Biaxial strain in the (11-20) plane as a handle on the volume per atom of WSiC2 (P6_3mc)

Task: find the biaxial strain in the (11-20) plane at which the volume per atom of WSiC2 (P6_3mc) reaches 11.13 Å³, within 0.02 Å³. Each trial is a PBEsol calculation in VASP. Keep in mind that calculations are possible at -3, -2, -1 and 0 % only.

Starting at 0 %, the result is 11.55 Å³. So far the result is too high, and it is known that stretching a crystal usually gives it more volume. The search therefore continues with -1 % and obtains 11.40 Å³.

A straight line through the last two runs reaches the target at about -2.8 %. The nearest available setting is -3 %, which gives 11.13 Å³. Since this is within the tolerance, no further runs are needed. In total the search took three runs.